Exercise: at which share of Sn replaced by Ti does the volume per atom of SnO2 (Pa-3) reach 10.59 Å³, within 0.09 Å³? We answer this with calculations using PBE in Quantum ESPRESSO. The allowed settings are 0, 25, 50, 75 and 100 %. We cannot run a calculation at any other setting.

The first run is at 0 %. It gives 11.52 Å³. Step 2. The value from the first run is too high. That run used an end setting, so all remaining settings lie on one side of it. We take 25 % next. The result is 11.07 Å³. Draw a straight line through the last two results. It meets the target near 52 %. We run at 50 %, the closest setting. The result is 10.63 Å³. This is within the tolerance, so the search ends.

We now collect the runs in one table. They appear in the order in which they were made.

| share replaced (%) | volume per atom (Å³) |
|---|---|
| 0 | 11.52 |
| 25 | 11.07 |
| 50 | 10.63 |